Calculations with r2SCAN+D3(BJ) in VASP are used to determine the pressure at which AlB7N8 (Fmm2) reaches a lattice parameter c of 8.9510 Å, allowing a deviation of 0.0008 Å. Calculations are available only at 0, 0.5, 1 and 2 GPa, so the answer can be given only in terms of these settings.

The first run, at 1 GPa, gives 8.9496 Å. It is established that pressure usually shortens the lattice parameters. As the value found up to this point is too low, the search continued at 0 GPa, where the calculation gave 8.9580 Å.

The target is now enclosed by the runs at 0 GPa and 1 GPa, so the next calculation is made at 0.5 GPa, in between, and it returns 8.9537 Å. At this point the search stops without success. The results for 0.5 GPa and 1 GPa enclose the target of 8.9510 Å, yet these neighbouring settings both miss the tolerance. Of the two, 1 GPa comes closest with 8.9496 Å, and a linear estimate between them puts the target at approximately 0.83 GPa.